The question addressed here is what thickness of a film with (001) faces gives CsSrBr3 (Pnma) a mean nearest-neighbour distance of 3.054 Å, to within 0.003 Å. Each step is a calculation with PBEsol, carried out in GPAW. The available settings are limited to 4, 8.1, 12.1 and 16.2 Å.

The search begins at 12.1 Å, which yields 3.079 Å. This is too high, and a single run does not show which direction to take, so a second run is made at 4 Å. It gives 3.031 Å.

With 4 Å and 12.1 Å on either side of the target, 8.1 Å is chosen in between, yielding 3.056 Å. The value is accepted, being within the tolerance, and the search ends.